The question was which of 9 crystals that contain titanium would give a mean nearest-neighbour distance of 2.143 Å, with a tolerance of 0.007 Å. Candidates were calculated one after the other with PBE+U in SIESTA 5.4.2.

The known mean atomic mass of each candidate is given below.

```
candidate          structure  mean atomic mass (u)
Ba6HfTiO10             I-42m                    67
BaTiO3                  P4mm                    47
ZrTiO4                 I-4m2                    34
ZrTiO4                  Cmmm                    34
TiSi3O8                 P3m1                    22
Ti2SnPb3O9              Cmm2                    65
PbTiO3      cubic perovskite                    61
Ba2TiPbO6               Amm2                    63
TiRuO3                   R3c                    39
```

Previous results for crystals that contain titanium pointed to a larger mean nearest-neighbour distance in those with a higher mean atomic mass, and this served as the guide for the search.

The first candidate was Ba6HfTiO10, whose mean nearest-neighbour distance came out at 2.273 Å.

That was too high, so a crystal with a lower mean atomic mass came next: PbTiO3, whose mean atomic mass was 61 u. It gave 2.157 Å.

Because the last result was too high, BaTiO3, with a lower mean atomic mass of 47 u, was calculated next and gave 2.147 Å.

This crystal met the requirement, and no further candidates were checked.